To find the biaxial strain in the (0001) plane that gives MoN (NiAs type) a volume per atom of 10.02 Å³ (within 0.02 Å³), I ran the unnamed code with r2SCAN at several settings. The calculations can only be done at 0, +0.75, +1.5 and +2.25 %, so those are the values to pick from.

At +0.75 %, the result was 10.06 Å³. The value is too high. From physics, stretching a crystal usually gives it more volume. So the next run uses 0 %. The result is 9.96 Å³. Neither 0 % nor +0.75 % is within the tolerance, though 10.02 Å³ lies between their results. They are neighbours, so nothing is left to try. The nearer one is +0.75 %, at 10.06 Å³. A linear estimate gives about +0.45 %.